At which pressure does the density of FeW (Cmmm) come to 15.17 g/cm³, within 0.04 g/cm³? The question was answered with PBEsol calculations carried out in Quantum ESPRESSO 7.5. Runs are available at 0, 5, 10 and 15 GPa and at no other settings, which means the setting in question can only be one of these.

The initial run is made at 0 GPa and gives 14.89 g/cm³. It is known that pressure raises the density. With the current value too low, this pointed the search toward 5 GPa, and the run there gave 15.17 g/cm³. After two runs, the setting 5 GPa gives 15.17 g/cm³ and thus meets the target of 15.17 g/cm³.